# Finding the biaxial strain in the (100) plane that gives FeRuTe2Se2 (P2/m) the wanted mean nearest-neighbour distance

The goal is a mean nearest-neighbour distance of 2.474 Å for FeRuTe2Se2 (P2/m), within 0.001 Å. We vary the biaxial strain in the (100) plane and calculate each setting with PET-OMat-S in UPET. We pick the answer from 0, +0.5, +1 and +1.5 %, because those are the only settings we can run.

At +1.5 %, the first calculation yields 2.486 Å. The current value is too high. Physics tells us that stretching a crystal usually moves its atoms apart. On that basis we pick +1 % next and get 2.480 Å. The linear estimate from the last two runs points to about +0.50 %, so we run the nearest setting, +0.5 %, and get 2.474 Å. This meets the target of 2.474 Å within the tolerance, which ends the search after three runs.